### Search over biaxial strain in the (0001) plane for a target maximum zone-centre phonon frequency without LO shift in ScAlN2 (P3m1)

At which biaxial strain in the (0001) plane does the maximum zone-centre phonon frequency without LO shift of ScAlN2 (P3m1) come to 652.9 cm⁻¹, within 1.0 cm⁻¹? Calculations with PBEsol in VASP are used to answer this. Only the settings 0, +0.8, +1.6 and +2.4 % were available for the runs.

With the setting at 0 %, the first result is 662.2 cm⁻¹. Starting at the edge of the range produced a result that was too high. The search therefore continues on the one remaining side with +1.6 %, for which the calculation gives 642.1 cm⁻¹. A straight line through the last two runs reaches the target at about +0.74 %. The nearest available setting is +0.8 %, which gives 653.0 cm⁻¹. With this value inside the tolerance, the search stops after three runs.